Pressure needed to reach a target lattice parameter a in In3BrO4 (P4/mmm)

At which pressure does the lattice parameter a of In3BrO4 (P4/mmm) reach 3.706 Å, within 0.007 Å? This is answered here by calculations with PBEsol in GPAW 26.7.0. Calculations are available only at the following settings: 0, 4, 8 and 16 GPa.

At 0 GPa, the starting point, the result is 3.840 Å. Because pressure usually shortens the lattice parameters, a result that is too high tells us which side to search on. The next run uses 8 GPa and gives 3.759 Å. The last two results, joined by a straight line, reach the target at about 13.2 GPa. Taking the nearest available setting, 16 GPa, gives 3.705 Å. This meets the target within the tolerance, and the search stops after three runs.